**Which of the crystals that contain tantalum meets a maximum zone-centre phonon frequency without LO shift target**

Aim: among 10 crystals that contain tantalum, find one with a maximum zone-centre phonon frequency without LO shift of 325.4 cm⁻¹, within 20.0 cm⁻¹. Candidates are calculated one by one with PET-OMat-S in UPET.

Known volume per atom per candidate, taken from previous calculations:

```
candidate,volume per atom (Å³)
TaRu3N4 (P-3m1),10.932
Ti2TaCo3 (Cm),13.670
Ta3Al4C6 (R-3m),11.361
TaMo7 (P2/m),16.061
TaCu6W (P4/mmm),13.568
Ta7Cu6 (R-3m),15.162
Ta2NbC3 (P-6),12.323
TaAlAgRu (I-4m2),15.993
LiTaNCl (P-6m2),13.444
TaNbC2 (Cm),11.333
```

For crystals that contain tantalum, volume per atom and maximum zone-centre phonon frequency without LO shift have mostly moved in opposite directions in earlier results: a larger volume per atom, a lower maximum zone-centre phonon frequency without LO shift. Candidates are picked accordingly. First candidate: Ta3Al4C6, with a maximum zone-centre phonon frequency without LO shift of 800.0 cm⁻¹. The result is too high. The next candidate is Ta7Cu6, with a larger volume per atom of 15.162 Å³. It gives 302.4 cm⁻¹. Since the value is below the target, Ti2TaCo3 follows, with its smaller volume per atom of 13.670 Å³. It gives 314.6 cm⁻¹. The target was 325.4 cm⁻¹, and this crystal meets it. Search stopped after three runs.